One candidate at a time, WC calculations in GPAW 26.7.0 give the density of 12 crystals of space group F-43m, with the aim of reaching 6.80 g/cm³ within 0.20 g/cm³.

For every candidate, the mean atomic mass is known in advance. The values are as follows.

| candidate | mean atomic mass (u) |
|---|---|
| TiSi5N8 | 21 |
| NiCu2Sn | 76 |
| BaCaCoWO6 | 52 |
| HfInIrRu | 147 |
| TiCu4Ru | 67 |
| ZrSi5N8 | 25 |
| NiCu2Ag | 73 |
| Si5CN8 | 19 |
| SiGe6O8 | 39 |
| SiSn6O8 | 58 |
| HfSi5N8 | 31 |
| BaSrHfTiO6 | 55 |

The search is guided by earlier results for crystals of space group F-43m, in which those with a higher mean atomic mass mostly also have a higher density.

The first result is that of NiCu2Sn: 9.44 g/cm³. The result lies above the target. The next candidate therefore has a lower mean atomic mass: BaCaCoWO6, at 52 u, which gives 6.92 g/cm³. This is the crystal sought, since its result meets the target of 6.80 g/cm³.